This section looks for a crystal among 14 crystals that contain potassium whose formation energy is −1.6553 eV/atom, within 0.0900 eV/atom. Candidates are calculated one after another with optB88-vdW in SIESTA. Listed below is the mean nearest-neighbour distance of the candidates, as found in earlier calculations.

| candidate | structure | mean nearest-neighbour distance (Å) |
|---|---|---|
| KCaCl3 | cubic perovskite | 2.89 |
| KNbO3 | cubic perovskite | 2.18 |
| KHgCl3 | cubic perovskite | 2.88 |
| KCuCl3 | cubic perovskite | 2.63 |
| RbKS3 | Cmc2_1 | 2.59 |
| K4Sb2O5 | Amm2 | 2.25 |
| KBi2 | cubic Laves | 3.61 |
| KZr2BiO6 | P4/mmm | 2.23 |
| KLiTaNbO6 | C2 | 2.06 |
| K2TaNbO6 | P4/mmm | 2.17 |
| KLaHfTiO6 | Pm | 2.12 |
| K5Br2Cl3 | Immm | 3.16 |
| KNbO3 | P4mm | 2.12 |
| KScZr2O6 | P4/mmm | 2.20 |

The choice of candidates follows a pattern seen in earlier results for crystals that contain potassium: a larger mean nearest-neighbour distance mostly comes with a higher formation energy.

The search begins with KCuCl3, which gives −1.3865 eV/atom. Too high. The search turns to RbKS3, whose mean nearest-neighbour distance of 2.59 Å is smaller, and finds −1.1602 eV/atom. This does not fit the rule of thumb: the result for RbKS3 is further from the target, showing that mean nearest-neighbour distance alone does not settle it. The search continues. Since the value is above the target, a candidate with a smaller mean nearest-neighbour distance is chosen: K4Sb2O5, at 2.25 Å. Its result is −1.6470 eV/atom. This is the crystal that was looked for, so the search ends here.